Finding the strain along [11-20] under uniaxial stress at which NiRuGe4 (R-3m) reaches a target volume per atom

The volume per atom of NiRuGe4 (R-3m) depends on the strain along [11-20] under uniaxial stress. Using PET-MAD-S 1.6 in UPET, we search for the setting that brings it to 15.969 Å³, within 0.005 Å³. The setup permits calculations at -1, 0, +1 and +2 %, and no other values can be chosen.

We begin at 0 % and obtain 16.001 Å³.

The value obtained so far is too high. Since stretching a crystal usually gives it more volume, the next run uses −1 %, which gives 15.970 Å³.

This agrees with the target of 15.969 Å³ within the tolerance, which concludes the search after two runs.